## Finding the pressure at which ScAl3N4 (P3m1) reaches a target lattice parameter a

We look for the pressure that brings the lattice parameter a of ScAl3N4 (P3m1) to 3.18 Å (tolerance 0.01 Å), using PBEsol in VASP. Runs are possible only at 0, 4, 8 and 16 GPa.

We start at 16 GPa and get 3.13 Å. Because pressure usually shortens the lattice parameters, a value that is too low calls for a step toward 8 GPa. That run yields 3.16 Å.

By a straight line through the two latest runs, the target falls at about 2.7 GPa. The closest setting, 4 GPa, yields 3.18 Å. The result is close enough to the target of 3.18 Å. The search stops here.